# Lattice parameter a of Si5GeN8 (I-4) as a function of pressure

At which pressure does the lattice parameter a of Si5GeN8 (I-4) reach 6.4952 Å, within 0.0050 Å? Calculations with MACE-MPA-0 in MACE answer this. The choice of setting is limited to 0, 4, 8 and 12 GPa.

The first run is at 0 GPa. It gives 6.5313 Å.

So far the value is too high. Since pressure usually shortens the lattice parameters, we move to 8 GPa. The result is 6.4621 Å.

From the last two runs, a straight line puts the target at about 4.2 GPa. The nearest setting is 4 GPa. There we get 6.4957 Å.

This meets the target 6.4952 Å. No further runs are needed.